### Screening crystals that contain aluminium for a target mean nearest-neighbour distance

The task is to pick out, among 10 crystals that contain aluminium, one with a mean nearest-neighbour distance of 2.72 Å, within 0.03 Å. Each candidate is calculated in turn with PET-OMAD-S in UPET.

Each candidate comes with a known mean atomic mass, collected in the table below.

| candidate | mean atomic mass (u) |
|---|---|
| TiAl6Mo (P4/mmm) | 38.2 |
| TaAl (R-3m) | 104.0 |
| AlGaIn3Sb5 (Cm) | 105.0 |
| Sc3AlN4 (P2_1/m) | 27.2 |
| AlGa2In2N5 (C222_1) | 46.6 |
| LiZn2Al2 (P4/nmm) | 38.3 |
| V3Al (Fm-3m) | 45.0 |
| AlSbN2 (Cm) | 44.2 |
| Al3GaSb4 (Pmm2) | 79.7 |
| TiAlRu2 (Heusler) | 69.2 |

The choice is guided by a trend seen in earlier results for crystals that contain aluminium: those with a higher mean atomic mass mostly have a larger mean nearest-neighbour distance as well.

The first candidate is TaAl, and its mean nearest-neighbour distance comes out at 2.86 Å. That is too high, so the next candidate should have a lower mean atomic mass: Al3GaSb4, with 79.7 u. It gives 2.71 Å. This is within the tolerance of the target value, so this crystal is the answer.